Screening crystals that contain tin for a specified band gap

The question is which of 8 crystals that contain tin reaches a band gap of 1.29 eV to within 0.04 eV. Candidates are calculated one after another with revPBE+D3(BJ) in GPAW 26.7.0. Structural relaxation preceded these calculations and was done with PBE+D3(BJ).

For each candidate the mean atomic mass is known in advance. The table gives these values.

| candidate | structure | mean atomic mass (u) |
|---|---|---|
| SnPbO2 | P4/nmm | 89.48 |
| SnSeS | C2/m | 76.58 |
| SnS2 | CdI2 type | 60.94 |
| GeSnSe3S | Cm | 76.72 |
| Sn2TeS3 | P2_1/m | 76.87 |
| Sn2SeS3 | P3m1 | 68.76 |
| Mg2SnBr6 | C2/m | 71.86 |
| Sn2SeS3 | P2_1/m | 68.76 |

Within crystals that contain tin, the mean atomic mass and the band gap have so far tended to move in opposite directions, those with a higher mean atomic mass mostly having a smaller band gap. This informs the selection.

Candidate 1: SnPbO2. Result: 0.52 eV. The result falls short of the target. The next candidate therefore has a lower mean atomic mass: Sn2TeS3 (76.87 u), which gives 0.00 eV. For Sn2TeS3 the value moved in the wrong direction. The mean atomic mass is thus not the only factor, and further candidates are calculated. Since the value lies below the target, SnS2 is chosen for its lower mean atomic mass of 60.94 u. Its result is 1.30 eV. This is the crystal that was sought, and the search ends.